Finding a target ionisation energy among films that contain lead

Using HSE06@PBE in GPAW, we calculate the ionisation energy of 11 films that contain lead one by one until a value of 5.16 eV, within 0.10 eV, is found. These calculations start from structures relaxed with PBE, not with the method used for the properties themselves. As a starting point, earlier calculations supply the band gap of each candidate, summarised below.

| candidate | crystal structure | film | band gap (eV) |
|---|---|---|---|
| K2Pb2SbP(11-20) | P3m1 | 4.4 Å | 1.255 |
| CaPbB4C4(100) | I422 | 5.4 Å | 1.229 |
| Pb3SeS2(100) | Imm2 | 8.6 Å | 1.772 |
| WPbO4(001) | I4_1/a | 12.3 Å | 4.705 |
| CsPbBr3(100) | I4/mcm | 4.2 Å | 2.758 |
| Pb2SeS(110) | P4mm | 12.3 Å | 1.667 |
| PbSb2O6(11-20) | P-31m | 8.1 Å | 3.499 |
| PbSeO3(001) | P2_1/m | 6.4 Å | 4.960 |
| SnPb2S3(110) | I4/mmm | 8.9 Å | 1.155 |
| MgPbSeS(11-20) | R3m | 4.0 Å | 3.287 |
| SrPbTe2(11-20) | R-3m | 4.7 Å | 2.760 |

For films that contain lead, earlier results indicate that the ionisation energy is mostly higher where the band gap is larger. The choice of candidates follows this trend.

The first candidate is PbSeO3(001). Its ionisation energy is 6.96 eV. Since the value is too high, we choose MgPbSeS(11-20), which has a smaller band gap of 3.287 eV. The calculation yields 5.91 eV. If the value changed linearly with the band gap, the target would lie at about 2.092 eV. Of the candidates still open, Pb3SeS2(100) (1.772 eV) is the closest, and it gives 5.21 eV. The result agrees with the target within the tolerance, so the search ends with this crystal.